ZnS (P6_3mc): finding the right biaxial strain in the (10-10) plane for a target band gap

So for ZnS (P6_3mc), we're looking for the biaxial strain in the (10-10) plane where the band gap comes out at 1.691 eV, within 0.020 eV. The runs are PBE, done in VASP. Runs are possible at -3, -1.5, 0, +1.5 and +3 %. That's the full list.

Start with 0 %. It comes out at 2.025 eV.

We're above the target. Which way to move? One run can't say. So we try +3 %, and get 1.696 eV.

This one is within the tolerance. So we are finished. It took two runs.